Of 9 crystals that contain tellurium, which reaches a static permittivity of 11.22 (tolerance 0.30)? Each candidate is calculated in turn with r2SCAN+D3(BJ)-ATM in the unnamed code. Earlier calculations give the following minimum direct gap for the candidates.

| candidate | structure | minimum direct gap (eV) |
|---|---|---|
| Mg3ZnTe4 | P-43m | 2.5 |
| CaTe | rock salt | 3.0 |
| WTeSe | P6_3mc | 1.4 |
| MgTe | wurtzite | 3.2 |
| BaSrTe2 | R-3m | 2.5 |
| MoTeSe | R3m | 1.4 |
| TeSeO6 | R-3 | 1.7 |
| TaCuAg2Te4 | P-42m | 1.8 |
| ZnTe | zinc blende | 1.9 |

The choice of candidate relies on earlier results for crystals that contain tellurium, in which a larger minimum direct gap mostly came with a lower static permittivity.

First candidate: TeSeO6, with a static permittivity of 16.66. Since the value is above the target, CaTe follows, with its larger minimum direct gap of 3.0 eV. It gives 11.18. The target was 11.22, and this crystal meets it. Search stopped after two runs.